Target: a mean nearest-neighbour distance of 2.8667 Å ± 0.0009 Å for Ge2As2Te5 (P-3m1), by adjusting the strain along [11-20] under uniaxial stress. Calculations: LDA, CP2K. Only the settings -2.25, -1.5, -0.75 and 0 % are available for runs.

At 0 %, the calculation gives 2.8721 Å. Stretching a crystal usually moves its atoms apart. With the value so far too high, the search continues at −1.5 %, which yields 2.8603 Å. The last two runs, joined by a straight line, point to about −0.69 %. The closest setting we can use is −0.75 %, giving 2.8665 Å. This matches the target of 2.8667 Å within tolerance. The search stops after three runs.